Among 13 crystals of two elements, we look for a mean nearest-neighbour distance of 2.8881 Å, to within 0.0400 Å, running WC in SIESTA for one candidate after another. Listed below: the known mean atomic mass of all candidates.

| candidate | structure | mean atomic mass (u) |
|---|---|---|
| Mn6O | P-31m | 49.4 |
| TaAl | R-3m | 104.0 |
| SrIn3 | Cu3Au type | 108.0 |
| InP | wurtzite | 72.9 |
| MgH2 | rutile | 8.8 |
| FeNi3 | Cu3Au type | 58.0 |
| LaPt2 | cubic Laves | 176.4 |
| W2C | Pbcn | 126.6 |
| CaCl2 | rutile | 37.0 |
| LiAg | P3m1 | 57.4 |
| LiSi2 | CdI2 type | 21.0 |
| SrO2 | I4/mmm | 39.9 |
| Al5W | P6_322 | 53.1 |

Among crystals of two elements, earlier results show that a higher mean atomic mass mostly goes with a larger mean nearest-neighbour distance, and the choice follows this. The first candidate is Mn6O, and its mean nearest-neighbour distance comes out as 1.9278 Å. That is too low, so a crystal with a higher mean atomic mass is next: LaPt2, whose mean atomic mass is 176.4 u. It gives 2.9053 Å. With a result matching 2.8881 Å, this crystal is the one looked for. It took two runs.